Here, 9 films that contain fluorine are candidates for an ionisation energy of 5.91 eV, with a tolerance of 0.10 eV. Their ionisation energies are calculated singly with PBEsol, run in GPAW 26.7.0, until one fits.

Previous calculations have established the band gap of all the candidates, which are summarised in the table below.

```
candidate       crystal structure    film  band gap (eV)
PbF2(010)                    Pnma   7.7 Å          4.346
AgHF2(11-20)                 R-3m   5.6 Å          1.987
Na4H3F(110)                P4/mmm   4.7 Å          3.252
MgZnHF3(110)                 Cmcm   9.0 Å          5.158
ZnF2(110)                  rutile   6.7 Å          3.307
LiSbBr2F2(100)             Pmn2_1   3.9 Å          3.068
SnPbOF2(100)                 Pmmn  15.9 Å          2.344
SrCaF4(11-20)                R-3m   7.9 Å          5.734
Al4N3F3(100)                   C2  12.2 Å          1.612
```

Earlier results for films that contain fluorine show that those with a larger band gap mostly also have a higher ionisation energy, and this guides the choice among the candidates.

The first calculation, for Al4N3F3(100), yields 4.81 eV. The last result lies below the target, which points to a crystal with a larger band gap. LiSbBr2F2(100), at 3.068 eV, produces 6.53 eV. A linear estimate from the last two results gives a band gap of about 2.543 eV. SnPbOF2(100) is nearest among those left. Its band gap is 2.344 eV, and it gives 5.92 eV. With this value close to 5.91 eV, the search has found its crystal after three runs.